Choosing the biaxial strain in the (0001) plane for a set volume per atom in AlAs (wurtzite)

At which biaxial strain in the (0001) plane does the volume per atom of AlAs (wurtzite) reach 23.54 Å³, within 0.05 Å³? Calculations with PBE+D3(BJ) in GPAW answer this. Runs are possible only at 0, +1, +2 and +3 %.

The search starts at 0 %. The result is 22.82 Å³. So far the value is too low. It is known that stretching a crystal usually gives it more volume. This points to +1 % as the next setting. The result is 23.16 Å³. A linear estimate from the last two runs puts the target at about +2.1 %. The closest setting on offer is +2 %. It gives 23.52 Å³. The result is close enough to the target. No further runs are needed.